My target is a band gap of 4.182 eV for TiO2 (I4_1/amd), with a tolerance of 0.005 eV. I vary the pressure and calculate each setting with GLLB-SC in GPAW. The crystal structures used here had already been relaxed with PBE before I ran these calculations. Runs are possible only at 0, 4, 8 and 12 GPa, so the answer has to come from these settings.

My first calculation was at 0 GPa. The result is 4.234 eV. Since the first value, taken at one end of the available settings, was too high, the remaining candidates all lie on a single side. Next comes 8 GPa, and it gives 4.184 eV. This meets the target within the tolerance, so I concluded the search after two runs.